## Searching crystals with the half-Heusler structure for a given density

This section looks for one among 11 crystals with the half-Heusler structure with a density of 11.120 g/cm³, within 0.300 g/cm³. Candidates are calculated one at a time with SevenNet-0+D3(BJ) in SevenNet 0.13.0. For each candidate, the known mean atomic mass is listed below.

| candidate | mean atomic mass (u) |
|---|---|
| HfPdGe | 119 |
| ScNiSb | 75 |
| KNaTe | 63 |
| TiPdGe | 76 |
| ZrNF | 41 |
| TiNiSn | 75 |
| LaPtBi | 181 |
| NbCoSn | 90 |
| RbNaTe | 79 |
| ZrPdGe | 90 |
| NbCoPb | 120 |

The choice is guided by earlier results. For crystals with the half-Heusler structure, those with a higher mean atomic mass mostly show a higher density.

The search begins with NbCoSn, which gives 8.678 g/cm³.

This is too low. So the next candidate should have a higher mean atomic mass. It is HfPdGe, with a mean atomic mass of 119 u. It gives 10.636 g/cm³.

A straight line through the last two results puts the target at a mean atomic mass of about 126 u. Of the candidates left, NbCoPb comes nearest, at 120 u. It gives 11.094 g/cm³.

So this crystal meets the target of 11.120 g/cm³. The search stops.